We want to find the biaxial strain in the (100) plane at which In8TeSe6S (Cm) has a strain normal to the plane of −0.6 %, give or take 0.1 %. To do so, we run calculations with PET-MAD-S 1.6+D3(BJ) in UPET. Only the following settings can be computed: -1.6, -0.8, +0.8 and +1.6 %.

Starting at −1.6 %, the calculation returns 1.0 %. The value so far is too high. Since a crystal that is stretched in a plane usually gets thinner across it, the next setting to try is +0.8 %, on the side this points to. It gives −0.6 %. The value now falls within the accepted range around the target, so the search is complete after two runs.